## Finding the biaxial strain in the (001) plane that gives SiO2 (C2/c) a chosen minimum direct gap

At what biaxial strain in the (001) plane does the minimum direct gap of SiO2 (C2/c) reach 6.24 eV, within 0.01 eV? Calculations with AM05 in SIESTA answer this. Structure relaxation was done separately, with PBEsol. Each run must use one of the listed settings. These are -4.5, -3, -1.5 and 0 %.

Run one is at 0 %. It yields 5.95 eV.

The first run used the setting at one end of the range. Its result was too low. Only settings on one side remain, so -1.5 % comes next. It gives 6.12 eV.

The linear estimate from the last two runs is -2.6 %. Nearest to that is -3 %, which gives 6.24 eV.

The result matches 6.24 eV within the tolerance. We stop here.